### Selection of a crystal from crystals that contain selenium by its band gap

Which of 15 crystals that contain selenium reaches a band gap of 3.570 eV? A deviation of up to 0.090 eV is accepted. The candidates are calculated one after the other, using PBE0@PBE in GPAW 26.7.0. The geometries come from a prior relaxation with PBEsol. For each candidate, the mean atomic mass is already known. It is given below.

| candidate | structure | mean atomic mass (u) |
|---|---|---|
| AlGa2InSe6 | Cm | 75.5 |
| RuSe2 | Pa-3 | 86.3 |
| ZrCdAu6Se4S2 | P1 | 126.1 |
| Sn4Se3S5 | Cm | 72.7 |
| MgCdSe2 | I-42d | 73.7 |
| GaInHgSe4 | Aem2 | 100.1 |
| In2CdSe4 | Ama2 | 94.0 |
| Mg2ZnCdSe4 | P3m1 | 67.8 |
| CdHg2Se3 | C2 | 125.1 |
| Na2CdSe2 | Ibam | 63.3 |
| Zn6Te5Se | P-4m2 | 92.4 |
| SiSeS | P1 | 46.4 |
| GeSnSeS | Pmc2_1 | 75.6 |
| Bi2SeO2 | I4/mmm | 105.8 |
| Zn4SeS3 | Cm | 54.6 |

The choice of candidates relies on earlier results for crystals that contain selenium. There, the band gap mostly falls as the mean atomic mass rises. Those with a higher mean atomic mass mostly have a smaller band gap. Na2CdSe2 is calculated first. It gives 2.796 eV. Since the value is too low, SiSeS follows. Its mean atomic mass of 46.4 u is lower. The calculation gives 4.245 eV. A linear estimate from the last two results gives a mean atomic mass of about 54.3 u. The closest remaining candidate is Zn4SeS3, with 54.6 u. Its result is 3.745 eV. After three runs, the search is closed without a result. By the guiding rule and the values obtained, the wanted crystal should have a mean atomic mass between 54.6 u and 63.3 u. No remaining candidate has a mean atomic mass in that range. The nearest value came from Zn4SeS3, at 3.745 eV.